Question: at which share of Zr replaced by Hf does the density of states near the Fermi level of Zr3O (R-3c) reach 0.510 states/eV per atom, within 0.010 states/eV per atom? Calculations with PBEsol in SIESTA are used to find out. Relaxation of the structures was done separately, with r2SCAN, before the runs listed here. We can set up runs at 0, 33.3, 50, 83.3 and 100 % and at no other setting.

Run 1, at 33.3 %, yields 0.564 states/eV per atom.

Since the value is too high and the trend is unknown, a test run follows at 0 %: 0.617 states/eV per atom.

On a linear estimate the target lies at about 67 %. The closest setting that can be run is 83.3 %: 0.478 states/eV per atom.

Drawing a straight line through the two latest results points to roughly 64 %. At 50 %, the nearest setting, the value is 0.535 states/eV per atom.

Neither 50 % nor 83.3 % comes within the tolerance, though 0.510 states/eV per atom lies between their results and no setting lies between them. Nearest: 50 %, with 0.535 states/eV per atom. Drawing a straight line between the results gives about 65 %.